# Biaxial strain in the (0001) plane as a control on the minimum direct gap of PtS2 (CdI2 type)

Which biaxial strain in the (0001) plane gives PtS2 (CdI2 type) a minimum direct gap of 0.88 eV, within 0.01 eV? We answer this with rev-vdW-DF2 calculations in Quantum ESPRESSO. The answer has to come from a fixed set of settings, because runs are possible only at -3.6, -2.4, -1.2 and 0 %.

Our first setting is 0 %. It gives 0.64 eV. Our first choice is the setting at one end of the range, and the result is too low. Only one side is left to search. We continue with -1.2 %, which gives 0.71 eV.

We fit a straight line to the last two runs and read off about -4.1 %. The run at -3.6 %, nearest to that, gives 0.89 eV. That value lies close enough to the target, 0.88 eV, and we stop after three runs.